For H4SeC7 (Pbca), the pressure is sought at which the lattice parameter b equals 8.75 Å within a tolerance of 0.03 Å. The lattice parameter b is calculated with rVV10 using the unnamed code. Calculations are available only at 0, 1, 2 and 4 GPa.

The first run, at 2 GPa, gives 8.59 Å. The value obtained so far is too low. Since pressure usually shortens the lattice parameters, the next setting is 0 GPa, which gives 8.98 Å. A linear estimate from the last two runs places the target at about 1.2 GPa. The run is made at 1 GPa, the nearest available setting, and gives 8.74 Å. With this result inside the tolerance, the search is complete after three runs.